### Fe3Co3Ni5Pt (Pm): adjusting strain along [001] under uniaxial stress to obtain a required uniaxial stress

This brief records a search for the strain along [001] under uniaxial stress that brings the uniaxial stress of Fe3Co3Ni5Pt (Pm) to −1.251 GPa, to within 0.200 GPa, using EAM as implemented in LAMMPS 22 Jul 2025. The runs were restricted to -2.4, -1.2, +1.2 and +2.4 %, and no other settings can be evaluated.

The run at +2.4 % returns 2.544 GPa.

At this stage the result is too high. It is known that more stretching needs more tensile stress. The search therefore moves to +1.2 %, where the value is 1.313 GPa.

A linear estimate from the last two results places the target near −1.3 %. At −1.2 %, the closest setting available, the value is −1.151 GPa.

This lies within the tolerance, and the search ends here.